Which of these 12 crystals that contain nitrogen reaches an effective hole mass of 1.225 mₑ (within 0.100 mₑ)? We check one candidate after another with PBEsol calculations in CP2K. We relaxed the structures with r2SCAN first and then ran the calculations on them. From previous calculations, we already know the band gap of every candidate. They are listed below.

| candidate | structure | band gap (eV) |
|---|---|---|
| LaZrNO2 | I2_12_12_1 | 2.119 |
| AlIn3B2N6 | Cm | 0.730 |
| Sc3In2N5 | R3m | 0.997 |
| LaHfNO2 | I2_12_12_1 | 2.341 |
| Hf2N2O | P-3m1 | 1.809 |
| Si2SnN4 | Imma | 1.782 |
| Y5GaN6 | Amm2 | 0.663 |
| Hf2SN2 | P-3m1 | 0.835 |
| Hf3Si3N8 | P-6 | 2.211 |
| LaTiNO2 | I2_12_12_1 | 1.229 |
| AlGa4InN6 | P3m1 | 0.823 |
| Zr3Si3N8 | P-6 | 1.964 |

Earlier results for crystals that contain nitrogen show that those with a larger band gap mostly have a larger effective hole mass. We use that to pick the next candidate.

Our first calculation is for Hf2N2O. The result is 0.317 mₑ. That is too low. The next candidate, LaHfNO2, has a larger band gap (2.341 eV) and gives 1.174 mₑ. The result falls inside the tolerance, so this crystal is the one we were after.